Goal: find the strain along [111] under uniaxial stress at which the minimum direct gap of MgO (rock salt) is 4.514 eV, give or take 0.008 eV. The calculations are done with WC in ABINIT. The available settings are 0, +0.5, +1 and +1.5 %, and no others can be run.

Our first run is at 0 %, with a result of 4.613 eV. The first run already used the setting at one end of the range, and the result came out too high. That leaves only the settings on one side, so the next run uses +0.5 %, which gives 4.564 eV. A straight line through the last two runs reaches the target at about +1.01 %. The nearest available setting is +1 %, which gives 4.514 eV. This is close enough to the target of 4.514 eV, which ends the search after three runs.